This search looks for the biaxial strain in the (001) plane at which NaBH8O7 (P-1) has an in-plane stress of 0.472 GPa, within 0.090 GPa. Each run uses MACE-MPA-0+D3(BJ) in MACE. Runs are available only at -2, -1, +1 and +2 %.

The first setting is -2 %. It gives -1.034 GPa. So far the result is too low. Because more stretching needs more tensile stress, the search moved to -1 %. That run gave -0.504 GPa. The last two runs, joined by a straight line, point to about +0.8 %. The next run is at +1 %, the nearest setting. It gives 0.439 GPa. This is within the tolerance of the target, so the search stops.

All runs are listed below in the order they were made.

| strain (%) | in-plane stress (GPa) |
|---|---|
| -2 | -1.034 |
| -1 | -0.504 |
| 1 | 0.439 |